# Matching a required Debye temperature within a set of crystals of three elements

Which of 14 crystals of three elements has a Debye temperature of 271.65 K, within 20.00 K? Candidates were calculated one at a time using PBEsol in VASP.

The mean atomic mass was known for each candidate in advance:

| candidate | structure | mean atomic mass (u) |
|---|---|---|
| Mg3ZnO4 | Pm-3m | 25.29 |
| KNa3I4 | Pm-3m | 76.96 |
| SrCrO3 | cubic perovskite | 37.52 |
| HfMoC2 | P4/mmm | 74.62 |
| GaAl3N4 | Cm | 25.84 |
| ZnBeS2 | P3m1 | 34.63 |
| Ba2TeS5 | Cmm2 | 70.32 |
| Cd2HgSe3 | I-4m2 | 110.39 |
| CaCu2Si2 | Fmmm | 44.67 |
| NbVIr6 | Fm-3m | 162.15 |
| KTaSe3 | cubic perovskite | 91.39 |
| TaNbN2 | Pc | 75.47 |
| ZrPtSi | Pnma | 104.80 |
| In5As4P | Imm2 | 90.48 |

The candidates were ordered using a trend found in earlier results for crystals of three elements: those with a higher mean atomic mass mostly had a lower Debye temperature.

The initial candidate, Cd2HgSe3, yielded a Debye temperature of 167.50 K. With the result too low, the search moved to a lower mean atomic mass: KTaSe3 (91.39 u), which gave 272.61 K. This crystal satisfied the criterion, and the search was closed.